**Finding a crystal with a target electron affinity among films that contain nitrogen**

We look for a crystal among 8 films that contain nitrogen with an electron affinity of 3.73 eV, to within 0.05 eV. Each candidate is calculated separately, using PBE+D3 in GPAW. Before these calculations, the structures had been relaxed with PBEsol. Earlier calculations give the band gap of each candidate, listed in the table below.

| candidate | crystal structure | film | band gap (eV) |
|---|---|---|---|
| GaInN2(010) | Pmc2_1 | 11.7 Å | 0.579 |
| AlGaPN(010) | Cm | 5.2 Å | 1.285 |
| AlN(10-10) | wurtzite | 13.5 Å | 2.797 |
| Si2N2O(110) | Cmc2_1 | 9.4 Å | 3.671 |
| Si3N4(0001) | P6_3/m | 7.3 Å | 1.841 |
| GaAlN2(100) | Pmn2_1 | 9.4 Å | 2.493 |
| MgGeN2(11-20) | P3m1 | 4.8 Å | 0.938 |
| ZnSiN2(11-20) | P3m1 | 9.1 Å | 1.118 |

Earlier results for films that contain nitrogen show that those with a larger band gap mostly have a smaller electron affinity. This guides which candidate to try next.

The first candidate is GaAlN2(100), and its electron affinity comes out as 3.38 eV. Since the value is too low, we pick Si3N4(0001), whose band gap is smaller at 1.841 eV. The calculation gives 3.73 eV. Its result is within the tolerance, so the search stops here with this crystal as the answer.